Finding among crystals of space group P2_13 a crystal with a target mean nearest-neighbour distance

Out of 12 crystals of space group P2_13, the aim was to find one with a mean nearest-neighbour distance of 1.7694 Å, allowing 0.0400 Å. Candidates were calculated one after another with PBEsol in GPAW 26.7.0.

For every candidate, the mean atomic mass had been known beforehand. The table below gave it.

| candidate | mean atomic mass (u) |
|---|---|
| HfSO | 76 |
| BaPtGe | 135 |
| PdBiSe | 131 |
| SiO2 | 20 |
| IrSbTe | 147 |
| BaPtP | 121 |
| GeO2 | 35 |
| OsGe | 131 |
| CO2 | 15 |
| AlCo | 43 |
| IrSbS | 115 |
| SnO2 | 50 |

Earlier data on crystals of space group P2_13 showed a higher mean atomic mass mostly paired with a larger mean nearest-neighbour distance. The next candidate was chosen with this in mind.

We began with IrSbTe and obtained 2.6425 Å. Since the last result was too high, a candidate with a lower mean atomic mass was taken. For SnO2 (50 u), 1.9293 Å was obtained. From the last two results, a linear estimate gave a mean atomic mass of about 28 u. Of those not yet calculated, GeO2 was nearest at 35 u. It gave 1.7544 Å. This crystal fell within the tolerance, so the search was complete after three runs.